We are looking among 12 crystals of three elements for one with a band gap of 1.2 eV, give or take 0.3 eV. Candidates are calculated one by one with PBE0 in VASP. Before these calculations, the structures were relaxed with a different method, PBEsol. The mean atomic mass of each candidate is already known and is listed below.

```
candidate,structure,mean atomic mass (u)
CsPbCl3,I4/mcm,89
BaLi2S2,P-3m1,43
Cu2IBr,P-4m2,83
LuNiP,half-Heusler,88
CaZnF4,Cmmm,30
ScTlF4,P4/mmm,54
Rb2MnF6,Fm-3m,38
Sc3AlO6,R3,26
YNiSb,half-Heusler,90
Li2CN2,I4/mmm,11
NbBiO4,Cmmm,61
YPO4,P6_222,31
```

The choice is guided by earlier results for crystals of three elements, where a higher mean atomic mass usually came with a smaller band gap. For the first candidate, NbBiO4, the band gap is 3.0 eV. The result is above target, so a higher mean atomic mass is called for. Cu2IBr has 83 u and comes out at 3.1 eV. Against the rule of thumb, Cu2IBr ends up further from the target. Mean atomic mass is only part of the picture, so the search goes on. Since the value is too high, we try YNiSb, which has a higher mean atomic mass of 90 u. Result: 1.2 eV. That matches the target of 1.2 eV, and the search ends with this crystal.